# Search over biaxial strain in the (110) plane for a specified volume per atom of NaBiSeS (I4_1md)

This memo sets out a search for the biaxial strain in the (110) plane giving NaBiSeS (I4_1md) a volume per atom of 25.04 Å³ within 0.02 Å³, using PBE calculations in GPAW 26.7.0. Calculations can only be run at the following settings: -1.5, -1, -0.5 and 0 %.

At 0 % the result is 25.53 Å³.

With the current result too high, the search moves to -1 %, because stretching a crystal usually gives it more volume. The new value is 25.21 Å³.

Drawing a straight line through the two most recent results puts the target near -1.53 %. At -1.5 %, the closest available setting, the result is 25.04 Å³.

This meets the target of 25.04 Å³ within tolerance. The search is complete after three runs.